### Strain along a shortest lattice vector under uniaxial stress as a control on the band gap of BiIO (single layer)

Calculations with LAK in VASP are used to determine the strain along a shortest lattice vector under uniaxial stress at which BiIO (single layer) has a band gap of 2.20 eV, to within 0.01 eV. All calculations start from crystal structures that were first relaxed with LDA. No settings other than 0, +1, +2 and +3 % were considered in the runs.

Starting at 0 %, the result is 2.29 eV.

Starting from an end setting, the search obtained a value above the target, so only settings on the opposite side remain under consideration. Of these, +1 % is taken next and gives 2.20 eV.

This meets the target of 2.20 eV within the tolerance, which concludes the search after two runs.